### Screening crystals that contain niobium by their mean nearest-neighbour distance

We search among 16 crystals that contain niobium for one whose mean nearest-neighbour distance equals 2.3284 Å to within 0.0400 Å. Each candidate is calculated in turn, using PBE in CP2K. The following table gives the known mean atomic mass of each candidate.

| candidate | structure | mean atomic mass (u) |
|---|---|---|
| TaNb | Cmmm | 136.9 |
| ZrHfNb3CN4 | Imm2 | 61.6 |
| K3NbO8 | I-42m | 28.2 |
| TaNbS5 | Amm2 | 62.0 |
| Nb2CO | P-6m2 | 53.5 |
| NbRu2Mo | P4mm | 97.7 |
| Nb2InC | P6_3/mmc | 78.2 |
| TaNbS5 | Pm | 62.0 |
| TaNb3Sb4 | Pmm2 | 118.3 |
| TaNbSiC | P4/mmm | 78.5 |
| Nb2WO8 | Cmmm | 45.2 |
| Nb3Ru2C2N3 | Amm2 | 54.7 |
| Nb2CN | Imm2 | 53.0 |
| NbMo | Cmmm | 94.4 |
| Nb5Al2C3 | R-3m | 55.5 |
| TaNbS5 | I4mm | 62.0 |

Among crystals that contain niobium, a higher mean atomic mass has mostly gone together with a larger mean nearest-neighbour distance in earlier results, and the search uses this to decide which candidate to try.

The first candidate is TaNbSiC, and its mean nearest-neighbour distance comes out as 2.4037 Å. That result is too high, so a crystal with a lower mean atomic mass comes next: Nb2InC, whose mean atomic mass is 78.2 u. It gives 2.4075 Å. With Nb2InC, the value moved away from the target rather than toward it. This shows that the mean atomic mass is not the only factor, and the search goes on. Being above the target, the result points toward a lower mean atomic mass, so we calculate TaNbS5 (Amm2) (62.0 u) and find 2.3933 Å. Since the value lies above the target, we turn to a crystal with a lower mean atomic mass, namely Nb5Al2C3 with 55.5 u, and obtain 2.3342 Å. This is within the tolerance around the target of 2.3284 Å, so the crystal sought has been found.